Among 8 sheets that contain titanium, a crystal with an ionisation energy of 5.6 eV ± 0.1 eV is sought. Candidates are calculated one after another using the unnamed code at the r2SCAN+D3(BJ) level.

Earlier calculations provide the band gap for every candidate, as shown below.

\begin{tabular}{lrr}
\hline
candidate & form & band gap (eV) \\
\hline
ZrHf2TiS8 & single layer & 0.962 \\
TiGeTe6 & 2 layers & 0.512 \\
TiSn3SeS7 & single layer & 0.817 \\
Zr2TiSnN4Cl4 & single layer & 1.788 \\
TiS3 & 3 layers & 0.499 \\
Hf2TiSe4S2 & single layer & 0.458 \\
HfTiSe2S2 & 2 layers & 0.332 \\
HfTiSe4 & single layer & 0.187 \\
\hline
\end{tabular}

The choice of candidates is guided by earlier results for sheets that contain titanium, in which a larger band gap mostly goes with a higher ionisation energy. Starting with ZrHf2TiS8, a value of 6.6 eV was obtained. To bring the value down, the search moved to a smaller band gap: HfTiSe4, with 0.187 eV, gave 5.6 eV. This is within the tolerance of the target, so this crystal is the one sought, and the search was ended after two runs.